Selecting crystals of space group P3m1 that contain sulfur by effective electron mass

The effective electron mass of 11 crystals of space group P3m1 that contain sulfur is calculated one by one with PBE+D3(BJ) in VASP 6.6.1 until one comes to 0.275 mₑ within 0.020 mₑ.

The table lists the minimum direct gap of every candidate, taken from earlier calculations.

```json
[
  {"candidate": "ZrHfSn3Se5S5", "minimum direct gap (eV)": 0.81},
  {"candidate": "Hf3SeS5", "minimum direct gap (eV)": 1.34},
  {"candidate": "WMoTe2S2", "minimum direct gap (eV)": 1.35},
  {"candidate": "Zr5SeS9", "minimum direct gap (eV)": 0.99},
  {"candidate": "ZnHgS2", "minimum direct gap (eV)": 0.45},
  {"candidate": "SiSeS", "minimum direct gap (eV)": 1.44},
  {"candidate": "Ga2In6Se5S3", "minimum direct gap (eV)": 0.46},
  {"candidate": "HfSn4Se2S8", "minimum direct gap (eV)": 1.11},
  {"candidate": "Sn3Se5S", "minimum direct gap (eV)": 0.79},
  {"candidate": "Ga3In5Se6S2", "minimum direct gap (eV)": 0.52},
  {"candidate": "ZnCdSeS", "minimum direct gap (eV)": 0.63}
]
```

In earlier results for crystals of space group P3m1 that contain sulfur, those whose minimum direct gap is larger mostly have a larger effective electron mass. The selection follows this rule, restricted to crystals of space group P3m1 that contain sulfur.

First candidate: Hf3SeS5, giving 0.545 mₑ. The next candidate, Sn3Se5S, has a smaller minimum direct gap of 0.79 eV and gives 0.280 mₑ. The value lies within the tolerance, so this crystal is the answer to the search.